Consider Ga5In3As8 (Cm). Calculations with r2SCAN in GPAW are used to find the share of In replaced by Al at which its formation energy equals -0.450 eV/atom, to within 0.005 eV/atom. In this exercise the calculations can be carried out only at the settings 0, 33.3, 66.7 and 100 %, so the answer must be chosen from among these values.

The first run, at 0 %, gives -0.418 eV/atom. With the first setting taken from one end of the range, the value it gives is too high, and so the search can only continue in one direction. Moving on to 33.3 %, we obtain -0.447 eV/atom. This falls within the tolerance, and with it the search ends after two runs in all.